The search covers 9 crystals of space group Pc. Sought: a band gap of 1.042 eV within 0.100 eV, calculated with SCAN in VASP, one candidate per run. All structures had been relaxed with PBEsol prior to the calculations. Known in advance for all candidates: the mean atomic mass.

```
candidate  mean atomic mass (u)
TaNbBi2                   173.0
TaNbP2                     84.0
TaNbSb2                   129.3
TaNbN2                     75.5
VMoSe4                     77.1
SiGeO4                     27.5
Zn2SiSnN4                  41.7
Zn2GeSnN4                  47.3
SnSiO4                     35.1
```

Among crystals of space group Pc, those with a higher mean atomic mass have mostly had a smaller band gap in earlier results. The choice follows this trend. For SiGeO4, calculated first, the result is 4.711 eV. A higher mean atomic mass should lower the result. Candidate TaNbSb2 (129.3 u) gives 0.000 eV. A lower mean atomic mass should raise the result. Candidate TaNbP2 (84.0 u) gives 0.000 eV. Since the value is below the target, Zn2GeSnN4 follows, with its lower mean atomic mass of 47.3 u. It gives 1.100 eV. That matches the target within tolerance. The search ends with this crystal.